### The strain along the line at right angles to a shortest lattice vector under uniaxial stress required for a set minimum direct gap in GeSnS4 (single layer)

Exercise: at which strain along the line at right angles to a shortest lattice vector under uniaxial stress does the minimum direct gap of GeSnS4 (single layer) reach 1.10 eV, within 0.01 eV? We answer this with PBE calculations in GPAW. Consider only -2, -1, 0, +1 and +2 %, since runs at any other setting are not possible here.

At 0 %, the calculation yields 1.18 eV. The value is above the target, and a single point gives no direction. We therefore try +1 %, which gives 1.21 eV.

From the last two runs, a linear estimate gives -2.7 %. The run at the nearest setting, -2 %, yields 1.01 eV. The line through the two most recent results meets the target at roughly -0.6 %. Rounded to an available setting, this is -1 %, giving 1.10 eV. This meets the target of 1.10 eV within the tolerance. The search ends after four runs.